**The bulk modulus of crystals that contain arsenic: finding a match to a target**

Which of 16 crystals that contain arsenic has a bulk modulus of 67.4 GPa, within 4.0 GPa? The bulk modulus is calculated with SevenNet-0 in SevenNet, one candidate at a time. Known values of volume per atom from earlier calculations:

| candidate | volume per atom (Å³) |
|---|---|
| NiAs2 (Pa-3) | 16.185 |
| Al4B4Sb2As5P (P1) | 19.033 |
| MnCoAs4 (P2/m) | 15.699 |
| ScAs (rock salt) | 20.724 |
| Co2SbAs (Cm) | 15.482 |
| Al4BSbAs4 (Imm2) | 22.272 |
| Ga5InSb3As3 (Cm) | 27.721 |
| AsPO4 (Cmcm) | 12.680 |
| Al2In2SbAs3 (R3m) | 27.923 |
| TaWMoAs3 (P3m1) | 16.849 |
| In2BAs3 (P3m1) | 23.745 |
| AlGa2In2As5 (R3m) | 26.055 |
| CaMgAsCl (Pmm2) | 25.239 |
| ZrHfAsC (P4/mmm) | 16.393 |
| Ga5InAs6 (R3) | 24.707 |
| Al7Sb2As2P3 (R3m) | 23.853 |

For crystals that contain arsenic, earlier results link a larger volume per atom to lower values of bulk modulus in most cases, which guides the choice of candidate. Calculated first, MnCoAs4 gives 137.9 GPa. This is above the target. A candidate with a larger volume per atom should help, and Al7Sb2As2P3 has one, at 23.853 Å³. Its result is 66.3 GPa. This crystal is the one looked for, found after two runs.